Selection from crystals that contain lead by bulk modulus

Which of 11 crystals that contain lead has a bulk modulus of 66.47 GPa, within 3.00 GPa? We calculate the bulk modulus one candidate at a time with MACE-MPA-0 in MACE. The candidates and their volume per atom, as obtained in earlier calculations, are:

```json
[
  {"candidate": "Ba3Ta2PbO9", "structure": "P-3m1", "volume per atom (Å³)": 16.5},
  {"candidate": "La8SnPb5", "structure": "I-4", "volume per atom (Å³)": 34.4},
  {"candidate": "La3Pb", "structure": "Cu3Au type", "volume per atom (Å³)": 32.7},
  {"candidate": "NiAuPb4", "structure": "I422", "volume per atom (Å³)": 24.6},
  {"candidate": "Zn2PbS3", "structure": "P-3m1", "volume per atom (Å³)": 19.7},
  {"candidate": "Ba4SnPbO8", "structure": "P2/m", "volume per atom (Å³)": 18.1},
  {"candidate": "PbSb2O6", "structure": "R-3m", "volume per atom (Å³)": 13.6},
  {"candidate": "PbSbPO6", "structure": "P312", "volume per atom (Å³)": 13.4},
  {"candidate": "GeSnPb3", "structure": "Cm", "volume per atom (Å³)": 37.0},
  {"candidate": "SrSnPb2", "structure": "P4/mmm", "volume per atom (Å³)": 31.1},
  {"candidate": "ZrNb2Pb3O9", "structure": "Pm", "volume per atom (Å³)": 14.6}
]
```

Earlier results for crystals that contain lead show that a larger volume per atom mostly goes with a lower bulk modulus, which guides the choice of candidates. First, PbSb2O6 is calculated, yielding 102.14 GPa. To lower the result, the search moves to a larger volume per atom with NiAuPb4 (24.6 Å³), which gives 58.99 GPa. To raise the result, the search moves to a smaller volume per atom with Zn2PbS3 (19.7 Å³), which gives 70.82 GPa. Outcome of the search: no match. The guiding rule and the data so far call for a volume per atom between 19.7 Å³ and 24.6 Å³. No untried candidate lies in this window. Across three runs, the closest value, 70.82 GPa, was obtained for Zn2PbS3.